**SnSe (Pnma): the strain along [100] under uniaxial stress that gives a chosen volume per atom**

At which strain along [100] under uniaxial stress does the volume per atom of SnSe (Pnma) come to 27.080 Å³? The tolerance is 0.020 Å³. Runs are done with r2SCAN+rVV10 in the unnamed code. The available settings are -1.6, -0.8, 0, +0.8 and +1.6 %. No others can be run.

Run 1, at +0.8 %: 27.413 Å³.

Current value: too high. Since stretching a crystal usually gives it more volume, the search moves toward 0 %. The run at 0 % gives 27.289 Å³.

By a straight line through the last two results, the target lies near -1.35 %. -1.6 % is the closest setting available. It yields 27.088 Å³.

This is within the tolerance. The search ends here.